It is to be determined at which biaxial strain in the (001) plane the density of states near the Fermi level of TiNbMo2 (Imm2) reaches 0.84 states/eV per atom, within 0.01 states/eV per atom. This is answered by calculations with PBE in the unnamed code. Only the settings -2.25, -1.5, -0.75 and 0 % are available for runs.

Starting at 0 %, the first result is 0.88 states/eV per atom. With the first run made at a limit of the range and its value too high, settings on only one side are left for consideration. -1.5 % is selected next. The result is 0.80 states/eV per atom. A straight line through the last two runs reaches the target at about -0.75 %. The nearest available setting, -0.75 %, is used next and gives 0.84 states/eV per atom. With this result inside the tolerance, the search is complete after three runs.